The mean nearest-neighbour distance of ScAuSn (half-Heusler) should come to 2.819 Å (tolerance 0.002 Å). The share of Sc replaced by Lu is varied, and each setting is calculated with PBE in the unnamed plane-wave code. We can set up runs at 0, 25, 50, 75 and 100 % and at no other setting.

The first setting tried is 75 %, which gives 2.854 Å. Since the value is too high and the trend is unknown, a test run follows at 50 %: 2.844 Å. Right direction, too short a step. The next run at 0 % gives 2.820 Å. Target reached, and the search ends after three runs.